The question is at which biaxial strain in the (11-20) plane the maximum zone-centre phonon frequency without LO shift of AlN (wurtzite) reaches 724.3 cm⁻¹, within 1.0 cm⁻¹. Calculations with PBEsol in VASP answer it. No settings other than -2.25, -1.5, -0.75 and 0 % were accessible to the calculations.

The search starts at 0 %, which gives 715.1 cm⁻¹. The value from the first run, made at an extreme setting, lies below the target. With the search thus confined to one side, −1.5 % follows and gives 732.2 cm⁻¹. A linear estimate from the last two runs puts the target near −0.81 %. The closest setting available is −0.75 %, which gives 723.9 cm⁻¹. This falls within the tolerance, which concludes the search.